Aim: find the biaxial strain in the (010) plane at which ZrHf2TiO8 (Cmmm) has a minimum direct gap of 2.381 eV, within 0.010 eV. Method: LDA, run in SIESTA. Geometries come from an earlier relaxation with PBEsol. Runs are possible only at -2.4, -1.2, 0, +1.2 and +2.4 %.

The search begins at 0 %, which gives 2.516 eV. The value is above the target. With only one run the direction is unclear, so -1.2 % is tried next, giving 2.589 eV.

On a linear estimate the target lies at about +2.2 %. The nearest setting that can be used is +2.4 %. It gives 2.379 eV. This is close enough, and the search ends.